At which strain along [100] under uniaxial stress does the band gap of Al2Ga2AsP3 (Pm) reach 1.04 eV, within 0.01 eV? We answer this with PBEsol calculations in VASP. The setting must come from the list 0, +1.2, +2.4 and +3.6 %, as these are the only values at which a run is possible.

We start the search at +1.2 %, which gives 1.11 eV. Too high a value and only one run leave the direction open. A second calculation at 0 % returns 1.16 eV. The last two runs, joined by a straight line, point to roughly +2.9 %. We choose +2.4 %, the nearest available setting, and find 1.04 eV. This lies within the tolerance, and the search ends after three runs.